The question is which of 11 films with (100) faces that contain tellurium has a work function of 3.20 eV, within 0.08 eV. I calculated the work function with r2SCAN in the unnamed code, one candidate at a time.

From earlier calculations we already know the mean nearest-neighbour distance of every candidate:

```
candidate	crystal structure	film	mean nearest-neighbour distance (Å)
ThSbTe(100)	P4/nmm	6.6 Å	3.14
Cu3SbTe4(100)	I-42m	12.1 Å	2.56
La4InTe3(100)	I4/mmm	12.8 Å	3.19
Cu2GeTeS2(100)	Imm2	5.9 Å	2.29
LaScTe(100)	P4/nmm	11.1 Å	3.12
La2SbTe3(100)	P4/nmm	11.1 Å	3.18
Cu2SiTe3(100)	Imm2	8.4 Å	2.52
ZrGeTe(100)	P4/nmm	9.6 Å	2.83
Ni3Te2(100)	P2_1/m	12.2 Å	2.50
Cu2SnTe3(100)	Imm2	8.6 Å	2.57
In3SbTe2(100)	Immm	8.6 Å	2.92
```

Looking at earlier results for films with (100) faces that contain tellurium, those with a larger mean nearest-neighbour distance tend to have a smaller work function. I used that to pick candidates.

Cu2GeTeS2(100) comes first, at 5.39 eV. Too high. Moving to a larger mean nearest-neighbour distance, the next candidate is LaScTe(100) (3.12 Å), which gives 3.05 eV. That's below the target. Next is In3SbTe2(100), whose mean nearest-neighbour distance is smaller at 2.92 Å, and it gives 4.51 eV. After three runs, I have to report that the search came up empty. The results and the search rule both point to a mean nearest-neighbour distance somewhere between 2.92 Å and 3.12 Å, and there's no untried candidate in that interval. LaScTe(100)'s value of 3.05 eV was the nearest we got.